This search asks which biaxial strain in its plane gives PtSe2 (single layer) a mean nearest-neighbour distance of 2.5050 Å, within 0.0020 Å. The calculations are done with PBEsol in Quantum ESPRESSO. Runs can be done at 0, +1.2, +2.4 and +4.8 %, but not at any setting in between or beyond.

The search begins at 0 %, with a result of 2.4974 Å. The value we have is too low, and we know that stretching a crystal usually moves its atoms apart. That points us to +2.4 %. This run gives 2.5158 Å.

A linear estimate from the last two runs points to about +1.0 %. We use +1.2 %, the nearest setting we can run, and obtain 2.5063 Å. That falls close enough to 2.5050 Å, and the search is done.